### The strain along [001] under uniaxial stress that gives TiO2 (Pbcn) a chosen minimum direct gap

Here, HSE06 calculations in VASP 6.6.1 locate the strain along [001] under uniaxial stress that gives TiO2 (Pbcn) a minimum direct gap of 4.149 eV to within 0.009 eV. Before these calculations, a relaxation with PBEsol fixed the crystal structures. Only the settings -0.8, 0, +0.8 and +1.6 % are available for this search.

The first run, at +1.6 %, gives 4.062 eV.

The first result, from a setting at the end of the range, lies below the target. The remaining settings all lie on one side, and the search picks 0 % from them. This run returns 4.177 eV.

The runs at 0 % and +1.6 % enclose the target. A run at +0.8 %, between them, gives 4.130 eV.

The settings 0 % and +0.8 % are neighbours, and the target of 4.149 eV lies between their results, but neither result falls within the tolerance. The closest is +0.8 %, with 4.130 eV. A straight line between the two results reaches the target at about +0.48 %.